The search concerns 8 films that contain magnesium. The aim is to find one with an electron affinity of 3.2 eV ± 0.1 eV, calculating the candidates one at a time with PBE+D3 in GPAW 26.7.0. Relaxation of the structures was done separately, with PBEsol, before the present calculations.

For each candidate, the band gap is already available from previous calculations.

| candidate | crystal structure | film | band gap (eV) |
|---|---|---|---|
| MgO(110) | rock salt | 17.9 Å | 2.2 |
| Mg2AsCl(11-20) | R3m | 8.7 Å | 0.9 |
| MgCdSe2(110) | I-42d | 4.2 Å | 2.5 |
| Mg2ZnCdO4(11-20) | P3m1 | 8.3 Å | 1.6 |
| MgSiAs2(110) | I-42d | 12.6 Å | 1.0 |
| MgGeN2(11-20) | P3m1 | 6.4 Å | 1.1 |
| MgTe(10-10) | P6_3mc | 11.8 Å | 1.9 |
| Mg3H2Cl4(100) | I4/mmm | 3.6 Å | 4.1 |

Earlier results for films that contain magnesium show that those with a larger band gap mostly have a smaller electron affinity. This guides the choice. The search starts with MgSiAs2(110), which gives 4.3 eV. This is too high, so a crystal with a larger band gap is next: MgCdSe2(110), with 2.5 eV. It gives 3.6 eV. The result exceeds the target. The next candidate should have a larger band gap, and Mg3H2Cl4(100), at 4.1 eV, is chosen. It yields 3.2 eV. The target was 3.2 eV. This crystal meets it within the tolerance, so the search stops here.